# Identifying one of the crystals of space group R-3 with a specified density

Among 15 crystals of space group R-3, a crystal with a density of 4.85 g/cm³ is sought, within a tolerance of 0.20 g/cm³. Each candidate is calculated in turn, with vdW-DF-C09 in SIESTA. For all candidates, the mean atomic mass is available in advance. The values are as follows.

```
candidate  mean atomic mass (u)
BaBiO3                       79
Li2SbPO6                     26
LaScB2O6                     30
Ba2TaBiO6                    76
Y2ScAlO6                     35
CrCl3                        40
Ba2LaTaO6                    69
Si                           28
Ba2LaSbO6                    63
Li2TaSbO6                    41
Na2SnH6O6                    18
TiFeBi2O6                    62
Na2NbSbO6                    36
La2ScAlO6                    45
ZnPtF6                       47
```

Earlier results for crystals of space group R-3 show that those with a higher mean atomic mass mostly have a higher density. This trend guides the choice of candidates here.

Starting with LaScB2O6, the result was 4.29 g/cm³. The value lies below the target. The next calculation was for Na2NbSbO6, which has a higher mean atomic mass (36 u), and the result was 4.96 g/cm³. This identifies the crystal in question, and no further candidates were examined.